Search over biaxial strain in the (001) plane for the density of HfSnO4 (Cmmm)

Goal: find the biaxial strain in the (001) plane at which HfSnO4 (Cmmm) has a density of 7.95 g/cm³, within 0.01 g/cm³. We use PBEsol calculations in VASP. The data set covers 0, +0.8, +1.6 and +2.4 % and no other settings.

The search begins at 0 %, with a result of 8.12 g/cm³.

So far the result is too high. We know that stretching a crystal usually lowers its density. This points to +0.8 %, which gives 8.03 g/cm³.

A linear estimate places the target at about +1.51 %. So the next run is at +1.6 %, which gives 7.95 g/cm³.

The result is within the tolerance, so no further run is needed.

All runs from this search are listed below in the order they were made.

| strain (%) | density (g/cm³) |
|---|---|
| 0 | 8.12 |
| 0.8 | 8.03 |
| 1.6 | 7.95 |